### Searching films that contain cadmium for a target ionisation energy

This entry looks for an ionisation energy of 5.48 eV, to within 0.10 eV, among 14 films that contain cadmium, calculating one candidate at a time with r2SCAN in GPAW. Band gaps for each candidate, from earlier calculations:

| candidate | crystal structure | film | band gap (eV) |
|---|---|---|---|
| MgCdTe2(11-20) | R3m | 4.6 Å | 2.86 |
| KCdSb(100) | P4/nmm | 9.6 Å | 0.79 |
| HgCdTe2(11-20) | P3m1 | 9.2 Å | 1.51 |
| CdSe(110) | zinc blende | 10.8 Å | 1.62 |
| MgCd2Te2Se(010) | Cm | 9.0 Å | 2.25 |
| CdF2(111) | fluorite | 15.6 Å | 3.89 |
| Na4ZnCdS4(001) | I222 | 21.8 Å | 2.69 |
| CdTiO3(10-11) | R-3 | 17.4 Å | 3.17 |
| CdHgS2(11-20) | R3m | 4.1 Å | 1.92 |
| CdSiSbN(11-20) | P3m1 | 9.8 Å | 0.98 |
| ZnBeCdSe3(11-20) | P3m1 | 5.9 Å | 2.47 |
| BaCd2P2(11-20) | P-3m1 | 6.7 Å | 0.80 |
| Cd3TeSe2(10-10) | P6_3mc | 3.8 Å | 1.88 |
| Cd3Se2S(010) | Cmc2_1 | 3.7 Å | 2.19 |

Earlier results for films that contain cadmium show that those with a larger band gap mostly have a higher ionisation energy. This guides the choice among the candidates.

A first calculation on ZnBeCdSe3(11-20) returns 6.05 eV. The result lies above the target, so the search moves to a smaller band gap. CdHgS2(11-20), at 1.92 eV, gives 5.97 eV. Too high. Next is HgCdTe2(11-20), which has a smaller band gap (1.51 eV), giving 5.47 eV. Found it. This crystal meets the tolerance after three runs.